From a set of 11 crystals that contain palladium, a crystal with a maximum lasting d-shell moment of 0.05 μB is sought, with a tolerance of 0.01 μB. The maximum lasting d-shell moment is computed for one candidate at a time using PBEsol+DMFT in w2dynamics. The atomic positions and cell parameters were fixed at the result of a preceding relaxation with r2SCAN. The DMFT results are for the paramagnetic state at 600 K.

The maximum instantaneous d-shell moment of each candidate is known from earlier calculations and is listed below.

```
candidate	structure	max. instantaneous moment of a d shell (μB)
BaPd4O8	R-3m	1.58
Co3PdSi3Ge	R3	1.34
CuPd2Sn	Heusler	0.66
CaPdS2O	Cmcm	0.96
AlPd7	Fm-3m	0.71
Pd4W	I4/m	0.77
TaPd8	I4/mmm	0.73
PdPb3O4	I4/mmm	0.92
NiPdGe2	P2_1/m	0.99
PdPb	NiAs type	0.70
AlCuPd2	Heusler	0.66
```

Among crystals that contain palladium, a larger maximum instantaneous d-shell moment has mostly been found together with a larger maximum lasting d-shell moment in earlier results, and the search is directed accordingly.

The first calculation is carried out for TaPd8 and yields a maximum lasting d-shell moment of 0.03 μB.

Since the result falls short of the target, the next candidate should have a larger maximum instantaneous d-shell moment. Pd4W, at 0.77 μB, is selected and yields 0.02 μB.

The outcome for Pd4W runs against the rule of thumb, as it moves away from the target. The maximum instantaneous d-shell moment is therefore not a complete guide, and further candidates are considered. Since the result falls short of the target, the next candidate should have a larger maximum instantaneous d-shell moment. PdPb3O4, at 0.92 μB, is selected and yields 0.02 μB.

As the result is too low, a candidate with a larger maximum instantaneous d-shell moment is taken next. For NiPdGe2 (0.99 μB), the calculation gives 0.04 μB.

This is the crystal that was sought, and the search concludes here.